Calculations with PBE, performed with GPAW, are used to establish at which thickness of a film with (110) faces the band gap of AlAs (zinc blende) comes to 0.988 eV within 0.030 eV. The settings open to calculation are restricted to 6.1, 10.1, 14.2 and 18.2 Å.

At 14.2 Å, the first run yields 0.871 eV. This value is too low. Since a single run does not show in which direction to proceed, a second run is made at 6.1 Å. It gives 0.338 eV.

This step proved to be in the wrong direction. The next calculation, on the opposite side at 18.2 Å, gives 0.973 eV. The deviation from the target of 0.988 eV is within the tolerance, so the search stops here, after three runs in all.